## Target Young's modulus among crystals of four elements

r2SCAN+D3(BJ)-ATM calculations in the unnamed code, one candidate at a time, seek a Young's modulus of 43 GPa (within 9 GPa) among 15 crystals of four elements. The table lists the volume per atom of each candidate, as obtained in earlier calculations.

```
candidate   structure  volume per atom (Å³)
Ba2ZrHfO6      P4/mmm                  14.6
Mg3ZnSn2O8       R-3m                  11.2
GaIn3As3P        Amm2                  26.0
MgZnSeS          P3m1                  22.5
Mg2Zn3CdO6       P31m                  12.3
BaAg2GeSe4       I222                  26.5
LaLuSc2O6          R3                  12.9
AlGaIn4N6          Cm                  13.8
KBa4Bi3O       I4/mcm                  37.7
Ba2NbAlO6      P4/mmm                  12.8
LaTaSi2O8       I-4m2                  11.7
MgZn3Sn2O8       R-3m                  11.4
KBa4P3O        I4/mcm                  29.1
In4SbAsP2        Pmm2                  28.3
MgZnSnO4         Imma                  11.3
```

For crystals of four elements, earlier results link a larger volume per atom mostly to a lower Young's modulus. The search uses this to choose candidates.

1. First candidate: GaIn3As3P, giving 86 GPa.
2. Too high. Next is KBa4P3O, whose volume per atom is larger at 29.1 Å³, giving 53 GPa.
3. To bring the value down, KBa4Bi3O with a larger volume per atom (37.7 Å³) is calculated next: 44 GPa.

The result is within the tolerance, and this crystal is the one sought.